Dependence of the effective electron mass of LaCuO2 (R-3m) on the biaxial strain in the (10-10) plane

At what biaxial strain in the (10-10) plane does the effective electron mass of LaCuO2 (R-3m) come to 0.69 mₑ, within 0.01 mₑ? To find out, calculations were run with PBEsol in VASP 6.6.1. Calculations are available only at the settings -1.6, -0.8, 0, +0.8 and +1.6 %.

The initial run is made at +1.6 % and gives 0.78 mₑ.

First run: extreme setting, value too high. Only the settings on one side remain, so 0 % comes next. Result: 0.74 mₑ.

The last two results, joined by a straight line, point to about -2.00 %. Since the nearest available setting is -1.6 %, the next run is made there. It gives 0.69 mₑ.

The result falls within the tolerance, which ends the search after three runs.